Among 8 crystals that contain aluminium, I wanted one with a formation energy of -0.6356 eV/atom, to within 0.0200 eV/atom. The formation energy was calculated with PBE in SIESTA for one candidate at a time. This table gives the mean atomic mass of each candidate, known before the search.

| candidate | structure | mean atomic mass (u) |
|---|---|---|
| Al2GaIn2Sb5 | R3m | 96.21 |
| LiAl2Rh | Heusler | 40.95 |
| AlGa4Sb3As2 | R3m | 82.10 |
| NbAl5 | P6_322 | 37.97 |
| Al2GaInN4 | Pmm2 | 36.82 |
| Sc3AlO6 | Cm | 25.78 |
| Mn3Al3Rh2 | P-6m2 | 56.45 |
| Al3NiRu | I4mm | 48.14 |

Earlier results for crystals that contain aluminium show that those with a higher mean atomic mass mostly have a higher formation energy. I used this to guide the choice.

For AlGa4Sb3As2, the first one I calculated, the formation energy is -0.2183 eV/atom. That is too high, so next is a crystal with a lower mean atomic mass: Al3NiRu, with 48.14 u. It gives -0.6223 eV/atom. That is close enough to -0.6356 eV/atom, so the search ends with this crystal.